Which biaxial strain in the (001) plane brings the mean nearest-neighbour distance of FeP2 (Pnnm) to 2.247 Å, within 0.003 Å? Calculations with LDA in GPAW can answer this. No settings other than 0, +1.5, +3 and +4.5 % can be used for the runs.

At +1.5 %, the calculation gives 2.234 Å. At this point the result is too low. It is known that stretching a crystal usually moves its atoms apart, so the search moves to +3 %. This gives 2.249 Å. That is close enough to the target of 2.247 Å, and the search concludes after two runs. For reference, interpolation between the calculated points puts the exact value of 2.247 Å at roughly +2.80 %.